Using SIESTA with BLYP, I determine at which biaxial strain in the (001) plane the mean nearest-neighbour distance of ScTaO4 (P2/c) is 1.9657 Å, to within 0.0007 Å. The protocol allows runs at -4.5, -3, -1.5 and 0 % and at no other settings.

Run 1 is at -1.5 %. It gives 1.9754 Å.
So far the value is too high. It is known that stretching a crystal usually moves its atoms apart. I therefore choose -4.5 % as the next setting and obtain 1.9658 Å.
With 1.9658 Å at -4.5 %, the target of 1.9657 Å is met. I needed two runs.